The question for LaNbO4 (I4_1/a) is at which biaxial strain in the (001) plane its density reaches 5.702 g/cm³, within 0.005 g/cm³. We answer it with PET-OMAD-S calculations in UPET. It is worth keeping in mind that the runs are limited to a fixed set of settings, namely -1, 0, +1 and +2 %.

At 0 %, the starting point, the result is 5.752 g/cm³.

Our current result is too high. We know from physics that stretching a crystal usually lowers its density. This points to +1 % as the next setting, and the calculation gives 5.729 g/cm³.

A straight line through the last two runs reaches the target at about +2.2 %. The nearest setting available is +2 %, which gives 5.702 g/cm³.

This result is close enough to the target of 5.702 g/cm³, and the search stops after three runs.